Matching a wanted bulk modulus across crystals of space group Imm2 that contain phosphorus

This workflow searches 12 crystals of space group Imm2 that contain phosphorus for one whose bulk modulus equals 52 GPa to within 6 GPa, calculating candidates one after another with MACE-MPA-0 in MACE. The following table gives the formation energy of the candidates, taken from calculations made earlier.

```
candidate  formation energy (eV/atom)
Ga3AsP2                         -0.41
TaVP2                           -0.83
Al2In3P5                        -0.39
TaNbP2                          -0.93
Ga3SbAsP                        -0.28
In7Sb4P3                        -0.14
Ga3BiAsP                        -0.21
AlGaTlP3                        -0.27
GaIn2AsP2                       -0.29
AlGaInP3                        -0.42
In3AsP2                         -0.24
TaNbAsP                         -0.74
```

For crystals of space group Imm2 that contain phosphorus, a higher formation energy has mostly been found together with a lower bulk modulus in earlier results. The search uses this to decide which candidate to calculate next. The first calculation, for GaIn2AsP2, yields 67 GPa. Since the result lies above the target, a crystal with a higher formation energy is taken next: In3AsP2, at -0.24 eV/atom, which gives 64 GPa. With the last result too high, Ga3BiAsP is chosen next for its higher formation energy of -0.21 eV/atom. Its calculation gives 56 GPa. This crystal is therefore the one the search was looking for, and the search ends after three runs.